**Which pressure puts the minimum direct gap of LiBiO3 (R-3c) where I want it**

Target for LiBiO3 (R-3c): a minimum direct gap of 1.048 eV, within 0.010 eV. I change the pressure and calculate each setting with PBEsol in the unnamed plane-wave code. The settings open to me are 0, 2, 4 and 8 GPa, and nothing else.

Run 1 at 0 GPa: 0.824 eV. My starting point was already at the end of the range, and the result there was too low. That leaves only one direction to go, so the next run was 4 GPa, which gave 0.939 eV. The linear estimate from the last two runs is about 7.8 GPa. I used 8 GPa, the closest setting, and got 1.047 eV. That matches 1.048 eV within tolerance. Done.